Searching crystals that contain zinc for a target band gap

We seek, among 10 crystals that contain zinc, a crystal whose band gap equals 0.5 eV to within 0.1 eV, calculating the band gap of each candidate in turn with VASP using HSE06+D3(BJ). The geometries entering these calculations stem from an earlier relaxation with PBE. The following table records the mean atomic mass, already known for every candidate.

```
candidate   structure  mean atomic mass (u)
Ba2ZnSb2         Ibam                116.71
ZnCdHgSe3        P3m1                102.55
Ba2ZnBi2         Ibam                151.60
ZnSe         wurtzite                 72.18
ZnBe3Se4        P-43m                 51.04
Zn2CdSe3         P3m1                 80.01
Zn4Te3Se          R3m                 90.41
ZnCdSi2O6          R3                 33.00
Zn2CdTe3         P3m1                104.33
Mg2ZnSi3N6       P31m                 23.52
```

Since earlier results for crystals that contain zinc show that those with a higher mean atomic mass mostly have a smaller band gap, the mean atomic mass of each candidate offered a guide to where its band gap would lie.

Zn4Te3Se is taken as the first candidate and yields 1.6 eV.

Because the last value is too high, Ba2ZnSb2 is chosen next for its higher mean atomic mass of 116.71 u, yielding 0.8 eV.

Too high a result leads next to Ba2ZnBi2, whose mean atomic mass of 151.60 u is higher, and the calculation gives 0.5 eV.

As this result meets the target within the tolerance, this crystal is the one being looked for, and the search was complete after three runs.